Among 13 crystals that contain aluminium, I look for one whose density is 3.44 g/cm³ within 0.10 g/cm³. Each candidate gets its own PBE calculation in VASP 6.6.1. Below, each candidate is listed with its mean atomic mass, which I already have.

```
candidate    structure  mean atomic mass (u)
Al4CoPt           I422                  60.3
AlB5N6            P31m                  13.8
CsAlH4          Cmc2_1                  27.3
Y6AlGaN8          C2/m                  46.4
Al3Pt       Cu3Au type                  69.0
Al2CuAg           Imm2                  56.3
Ti4Al7Co          Pmmm                  36.6
AlAs              Pa-3                  51.0
ScAlB2N4          P3m1                  18.7
ScAl2Ga2N5          P1                  30.8
Al2In2SiO8        C2/m                  33.8
AlMo              R-3m                  61.5
Al3InO6             Pm                  29.2
```

The choice follows what earlier results show for crystals that contain aluminium, namely that the density tends to rise with the mean atomic mass.

I start with AlAs, which gives 3.91 g/cm³. Above the target. A crystal with a lower mean atomic mass comes next, Ti4Al7Co with 36.6 u, giving 3.94 g/cm³. The rule of thumb fails for Ti4Al7Co: its result is further from the target. So the mean atomic mass does not settle it, and I keep searching. Since the value exceeded the target, Al3InO6 was chosen for its lower mean atomic mass of 29.2 u. The result was 4.36 g/cm³. With Al3InO6 the result went the wrong way, which shows that the mean atomic mass is not the only factor. I carry on. With the result too high, the next choice is ScAlB2N4, which has a lower mean atomic mass (18.7 u). The calculation gives 3.38 g/cm³. That matches the target of 3.44 g/cm³ within the tolerance, and I stop after four runs.